## Biaxial strain in the (0001) plane required for a target density in MgZnSe2 (P3m1)

Search over biaxial strain in the (0001) plane for MgZnSe2 (P3m1). Goal: density 4.277 g/cm³ ± 0.008 g/cm³. Each run uses PBEsol in VASP. Runs are available only at -1.6, -0.8, 0, +0.8 and +1.6 %.

The search begins at 0 %, with a result of 4.238 g/cm³. Current result: too low. Because stretching a crystal usually lowers its density, the search moves to -0.8 %. Result: 4.281 g/cm³.

This is within tolerance. The search ends. The interpolated setting for exactly 4.277 g/cm³ is about -0.726 %.